# ReTeS (F-43m): density against biaxial strain in the (001) plane

For ReTeS (F-43m), the biaxial strain in the (001) plane is adjusted until the calculated density lies within 0.007 g/cm³ of 8.331 g/cm³. All runs use SevenNet-0 in SevenNet 0.13.0. Runs can be performed at -0.75, 0, +0.75 and +1.5 %, and at no other setting.

The search begins at 0 %, where the value obtained is 8.393 g/cm³. The setting +0.75 % is chosen next, since the value so far is too high and stretching a crystal usually lowers its density. The calculation at +0.75 % gives 8.348 g/cm³. The change was in the correct direction but too small. Continuing to +1.5 % gives 8.311 g/cm³. No available setting meets the tolerance. The target 8.331 g/cm³ lies between the results for +0.75 % and +1.5 %, which are neighbouring settings, but neither result is close enough. The closer of the two is +0.75 %, with 8.348 g/cm³. Linear interpolation between the two results reaches the target at about +1.09 %.